The aim is to find the strain along [0001] under uniaxial stress that brings the mean nearest-neighbour distance of Al2GaInN4 (P3m1) to 1.9483 Å, to within 0.0010 Å. Calculations use PBE in VASP 6.6.1. Only the settings 0, +1, +2 and +3 % are available for runs.

First, at +3 %: 1.9621 Å. The value so far is too high. Since stretching a crystal usually moves its atoms apart, the next run uses +1 %, which gives 1.9490 Å. This lies within the tolerance of the target, so the search ends after two runs.